## Finding the biaxial strain in the (001) plane at which SrHfO3 (I4/mcm) attains a chosen band gap

I sought the biaxial strain in the (001) plane at which the band gap of SrHfO3 (I4/mcm) reaches 4.285 eV within 0.007 eV, using PBE calculations in CP2K. Calculations can be carried out only at the following settings: -2.4, -1.6, -0.8 and 0 %.

The first run, at 0 %, gave 4.148 eV.

My first run, at an end of the range of settings, fell short of the target. With every remaining setting on one side of it, I continued with -1.6 % and obtained 4.246 eV.

The last two runs, joined by a straight line, point to about -2.24 %. At -2.4 %, the closest available setting, I obtained 4.285 eV.

This is close enough to 4.285 eV to fall within the tolerance, so no further runs were needed.